At what pressure does the density of BaCaHf2O6 (P4/mmm) come to 7.783 g/cm³, within 0.020 g/cm³? The runs below, done with r2SCAN in the unnamed code, answer this. I should say that runs are possible at 0, 3, 6 and 9 GPa and at nothing in between.

The first run, at 0 GPa, gave 7.429 g/cm³.

The value so far is too low. Since pressure raises the density, the next setting belongs on the side that corrects this, so I tried 6 GPa, which gives 7.673 g/cm³.

Drawing a straight line through the last two results puts the target at roughly 8.7 GPa. The closest setting I could use was 9 GPa, and it gave 7.787 g/cm³.

This result is close enough to 7.783 g/cm³, so no further runs are needed. The search took three runs in total.